**Selecting among crystals that contain indium by their longitudinal speed of sound**

This page records a search among 15 crystals that contain indium for a longitudinal speed of sound of 3.9 km/s (tolerance 0.1 km/s). Each candidate was calculated individually with MACE-MPA-0 as implemented in MACE. The volume per atom of each candidate is known from earlier calculations and is listed in the table below.

```json
[
  {"candidate": "YInCu2O4 (P-3m1)", "volume per atom (Å³)": 15.3},
  {"candidate": "In2SbAs (P-4m2)", "volume per atom (Å³)": 32.8},
  {"candidate": "InPd (CsCl type)", "volume per atom (Å³)": 17.8},
  {"candidate": "AlInNi2 (P4/mmm)", "volume per atom (Å³)": 13.9},
  {"candidate": "In4CdAs4Te (R3m)", "volume per atom (Å³)": 31.0},
  {"candidate": "InBSbAs (R3m)", "volume per atom (Å³)": 23.9},
  {"candidate": "ZrInN2 (P4/mmm)", "volume per atom (Å³)": 12.8},
  {"candidate": "ScIn3O6 (R32)", "volume per atom (Å³)": 12.9},
  {"candidate": "In6As5N (P3m1)", "volume per atom (Å³)": 27.2},
  {"candidate": "HfIn2GeO7 (Cm)", "volume per atom (Å³)": 14.6},
  {"candidate": "In4Te2SeS (Pm)", "volume per atom (Å³)": 31.3},
  {"candidate": "Mg4InSb (R-3m)", "volume per atom (Å³)": 26.4},
  {"candidate": "In4SbP3 (I-42m)", "volume per atom (Å³)": 28.7},
  {"candidate": "Al8InPb3 (P-3m1)", "volume per atom (Å³)": 22.3},
  {"candidate": "Sc2InCuO4 (P-6m2)", "volume per atom (Å³)": 13.8}
]
```

In earlier results for crystals that contain indium, crystals with a larger volume per atom have mostly shown a lower longitudinal speed of sound. This observation is used to choose among the candidates.

A first calculation on ZrInN2 yields 5.9 km/s. As the result exceeds the target, the search moves to a larger volume per atom. The next candidate, InBSbAs (23.9 Å³), yields 3.9 km/s. Since the value is within the tolerance, this crystal is identified as the one sought, and no further candidates need to be examined.